Finding the biaxial strain in its plane that gives WTe2 (single layer) a chosen film height

For WTe2 (single layer), the film height depends on the biaxial strain in its plane. We look for the setting that gives 3.610 Å, within 0.004 Å, using WC in SIESTA 5.4.2. Runs can only be made at 0, +1, +2 and +3 %.

The search begins at 0 %, and this run gives 3.667 Å. The first setting tried was the outermost one available. The value it produced was too high. Only one direction is left open. The next run uses +2 % and returns 3.610 Å. This is within the tolerance of the target, so the search ends after two runs.